Calculations with MS2 in GPAW 26.7.0, made for one candidate at a time, are used to identify which of 14 crystals of space group R3m has a minimum direct gap of 0.88 eV, within 0.05 eV. Before these calculations, all structures had been relaxed using PBEsol. The table below gives the mean atomic mass of each candidate, which is available in advance.

| candidate | mean atomic mass (u) |
|---|---|
| GeSnTeS | 88 |
| K4ZnAsP | 47 |
| Si3Ge | 39 |
| LiGaO2 | 27 |
| CdPbSeS | 108 |
| AgAuI2 | 140 |
| Ga2O3 | 37 |
| Cd2SeS | 84 |
| Hf2NiPtSn2 | 141 |
| HfFe2MoSb2 | 105 |
| MgPbSeS | 86 |
| AlBSbAs | 59 |
| AlGaSbP | 62 |
| Ga2AsP | 61 |

Guided by earlier results for crystals of space group R3m, in which a higher mean atomic mass mostly came with a smaller minimum direct gap, the search picks its candidates accordingly. The search starts with Ga2AsP, whose minimum direct gap is found to be 1.51 eV. Since the result exceeds the target, the next candidate is HfFe2MoSb2, with a higher mean atomic mass of 105 u. Its result is 0.66 eV. A linear estimate puts the target at a mean atomic mass of about 94 u. Of the remaining crystals, GeSnTeS is nearest, at 88 u, and it yields 0.20 eV. For GeSnTeS, the result departs from the target instead of approaching it, so the mean atomic mass alone does not decide the outcome. The search goes on. Since the result falls short of the target, the next candidate is AlGaSbP, with a lower mean atomic mass of 62 u. Its result is 0.86 eV. With this value inside the tolerance, the search is complete after four runs.